### Finding a crystal with a set Young's modulus among crystals of space group R3m

Among 13 crystals of space group R3m, we look for one with a Young's modulus of 78 GPa within 3 GPa. PET-OMAD-S calculations in UPET handle one candidate after the other.

From earlier calculations, the mean nearest-neighbour distance of every candidate is known:

\begin{tabular}{lr}
\hline
candidate & mean nearest-neighbour distance (Å) \\
\hline
ZnHg7Te5Se3 & 2.6994 \\
In3AgAu2 & 2.7551 \\
Ge4TeSe3 & 2.6511 \\
HfTi2Ta2Si5 & 2.5385 \\
LiSiGe & 2.4954 \\
Zn5SeS4 & 2.3283 \\
ZnIn4P4S & 2.4743 \\
ZnHgSe2 & 2.4951 \\
In5SbAs2P2 & 2.6015 \\
Si4Ge4SnC & 2.2738 \\
MgCdTe2 & 2.7970 \\
NaScTeS & 2.7472 \\
GePbTeSe & 2.9181 \\
\hline
\end{tabular}

For crystals of space group R3m, earlier results link a larger mean nearest-neighbour distance to a lower Young's modulus in most cases, and the choice of the next candidate follows this trend. For Zn5SeS4, the first candidate, the calculation yields 86 GPa. The result exceeds the target. We pick ZnIn4P4S, with a larger mean nearest-neighbour distance of 2.4743 Å, and obtain 79 GPa. This crystal meets the target, and the search ends.